Question: which of 12 crystals of space group Pmn2_1 has a Debye temperature of 303.11 K, within 10.00 K? We calculate the Debye temperature one candidate at a time, using PET-OMat-S in UPET.

The mean atomic mass is already known for every candidate. It is listed below.

| candidate | mean atomic mass (u) |
|---|---|
| TiNbO4 | 34 |
| CoPdGe2 | 78 |
| CuAg2Sn | 99 |
| Sr2Ca2GeSn | 74 |
| SrCaH4 | 22 |
| Ti2NiPtSi2 | 68 |
| Li2MnAlO4 | 20 |
| Pd2GePb | 123 |
| TaNiSi2 | 74 |
| GaNi2Sb | 77 |
| NiPtSiGe | 89 |
| NiPtSi2 | 77 |

Among crystals of space group Pmn2_1, a higher mean atomic mass mostly goes with a lower Debye temperature. This comes from earlier results. It helps us pick the next candidate.

The search begins with TiNbO4, which gives 646.05 K. Above target. The next choice is CuAg2Sn, with a higher mean atomic mass of 99 u. Its result is 183.32 K. A straight line through the last two results puts the target at a mean atomic mass of about 82 u. Of the remaining candidates, CoPdGe2 comes nearest (78 u). It gives 332.22 K. The result is above the target. The next candidate should have a higher mean atomic mass. We take NiPtSiGe, whose mean atomic mass is 89 u, and get 308.73 K. The result is close enough to the target. So this crystal is the one we wanted.